### Which of the films with (100) faces meets a target minimum direct gap

The aim is to find, among 13 films with (100) faces, one with a minimum direct gap of 2.382 eV, give or take 0.100 eV. Candidates are calculated one by one with LDA in VASP 6.6.1. For every candidate, earlier calculations provide the mean nearest-neighbour distance, listed below.

```
candidate        crystal structure                    film  mean nearest-neighbour distance (Å)
ScInN2(100)                   C2/m                  13.6 Å                                 2.22
Ga2O3(100)                    C2/m                  17.7 Å                                 1.85
ZrTiO4(100)                  I-4m2                   7.7 Å                                 1.90
Li3AlGa2O6(100)               C2/m                  12.9 Å                                 1.92
GaInSb2(100)                Pmn2_1                   4.4 Å                                 2.63
Hf3Ti2O10(100)                   –  9 Å, Ti at the surface                                 1.96
Ga3SbAsP(100)                 Imm2                  10.1 Å                                 2.41
In5SbAs2P2(100)              I-4m2                   4.3 Å                                 2.53
Li2HfO3(100)                  C2/m                  18.7 Å                                 1.97
Au4S3O3(100)                    C2                   8.6 Å                                 2.07
Ag2Se(100)                    Cmcm                   6.8 Å                                 2.52
Ag2HgSiTe4(100)              I-42m                  15.5 Å                                 2.59
ZrHfO4(100)                   Pmmn                   5.3 Å                                 2.07
```

Previous results for films with (100) faces point to a simple pattern. Where the mean nearest-neighbour distance is larger, the minimum direct gap is mostly smaller, and the search follows that. First up is Hf3Ti2O10(100), which gives 1.519 eV. Too low, so the next pick has a smaller mean nearest-neighbour distance. That is Ga2O3(100), at 1.85 Å, and it comes out at 2.394 eV. This crystal meets the target, so the search is done.